# Worked exercise: searching crystals of space group P6_3/mmc that contain tantalum for a given elastic constant C11

Among 10 crystals of space group P6_3/mmc that contain tantalum, one with an elastic constant C11 of 124.4 GPa, within 20.0 GPa, is to be found. Candidates are calculated one by one with PET-OMat-S in UPET 0.3.1.

Before the search, we gather the volume per atom of each candidate from earlier calculations into a table.

```json
[
  {"candidate": "TaV2C2", "volume per atom (Å³)": 11.665},
  {"candidate": "TaW2C2", "volume per atom (Å³)": 12.661},
  {"candidate": "Ta2GaFe3", "volume per atom (Å³)": 13.577},
  {"candidate": "Ta3Al3C5", "volume per atom (Å³)": 11.288},
  {"candidate": "TaRuN2", "volume per atom (Å³)": 10.371},
  {"candidate": "TaN", "volume per atom (Å³)": 10.928},
  {"candidate": "LiScTa", "volume per atom (Å³)": 18.544},
  {"candidate": "LiErTa", "volume per atom (Å³)": 20.381},
  {"candidate": "ScTaC2", "volume per atom (Å³)": 11.830},
  {"candidate": "LiZrTa", "volume per atom (Å³)": 18.043}
]
```

Among crystals of space group P6_3/mmc that contain tantalum, a larger volume per atom mostly goes with a lower elastic constant C11, according to earlier results. This helps us choose the next candidate. For the first candidate, LiErTa, we obtain an elastic constant C11 of 86.2 GPa. The value falls short, which points to a crystal with a smaller volume per atom. For LiScTa (volume per atom 18.544 Å³) the calculation yields 93.8 GPa. The linear estimate from the last two results is a volume per atom of about 11.148 Å³. We take Ta3Al3C5, whose volume per atom of 11.288 Å³ is nearest, and obtain 373.1 GPa. Drawing a straight line through the last two points, we expect the target near a volume per atom of 17.749 Å³. The closest remaining candidate is LiZrTa, at 18.043 Å³, which yields 132.5 GPa. We have found the crystal we were looking for, which ends the search.